For SiC (P6_3mc), we looked for the biaxial strain in the (0001) plane at which the strain normal to the plane was 1.109 %, give or take 0.200 %. We ran CHGNet 0.3.0 in the chgnet package at one setting after another. We could only run calculations at -2, -1, +1 and +2 %, so we limited the search to these settings.

The first run, at -2 %, gave 1.735 %. At this point the value was too high. We knew that a crystal that is stretched in a plane usually gets thinner across it, so we chose +1 % as the next setting, on the side that this pointed to. It gave -0.995 %. A linear estimate from the last two runs put the target near -1.3 %. We used -1 %, the closest setting we could take, and obtained 1.008 %. Since this was close enough to the target of 1.109 %, no further runs were needed.